### Worked example: tuning the band gap of Al3InO6 (R3) through the share of Al replaced by Ga

For Al3InO6 (R3), we look for the share of Al replaced by Ga at which the band gap comes to 3.13 eV, allowing a deviation of 0.08 eV. Each run uses LDA in CP2K. Before these calculations, all structures were relaxed with a different method, PBEsol. Calculations are available only at the following settings: 0, 33.3, 66.7 and 100 %.

We begin at 66.7 % and obtain 2.55 eV. This is too low. With one point we cannot tell which way to go, so a second run is made at 100 %. It gives 2.04 eV. A straight line through the last two runs reaches the target at about 29 %. The nearest available setting is 33.3 %, which gives 3.08 eV. Since this result is within the tolerance of the target, no further run is needed.